Search for a target formation energy among crystals of three elements

Which of 10 crystals of three elements has a formation energy of -1.46 eV/atom, within 0.05 eV/atom? The formation energy is calculated for one candidate at a time with PBEsol in VASP 6.6.1.

The table lists the mean nearest-neighbour distance of each candidate as obtained in earlier calculations.

```
candidate          mean nearest-neighbour distance (Å)
SrCaF4 (P4/nmm)                                 2.4123
Sc2AlBi3 (P-6m2)                                2.9667
CrNiO4 (Cmcm)                                   1.7026
TiNbAl2 (Pmmm)                                  2.7902
Al3Cu2Rh (P4/mmm)                               2.5657
NaScAl4 (Pm)                                    2.8337
Zn3Pt3Sn2 (Pm)                                  2.6251
TaWB2 (R-3m)                                    2.2357
AuPO2 (R-3m)                                    2.0681
YAl2N3 (C2/c)                                   2.0461
```

Among crystals of three elements, a larger mean nearest-neighbour distance has mostly gone with a higher formation energy in earlier results. The choice of candidates follows this rule.

Calculation begins with Zn3Pt3Sn2, whose formation energy is -0.38 eV/atom. The value is too high. TaWB2 is calculated next, because its mean nearest-neighbour distance of 2.2357 Å is smaller. The result is -0.44 eV/atom. Too high, so the search turns to a smaller mean nearest-neighbour distance, choosing YAl2N3 (2.0461 Å), which gives -1.32 eV/atom. To lower the result, CrNiO4, with a smaller mean nearest-neighbour distance of 1.7026 Å, is calculated next: -1.48 eV/atom. This meets the target of -1.46 eV/atom within the tolerance, so the crystal is the one looked for.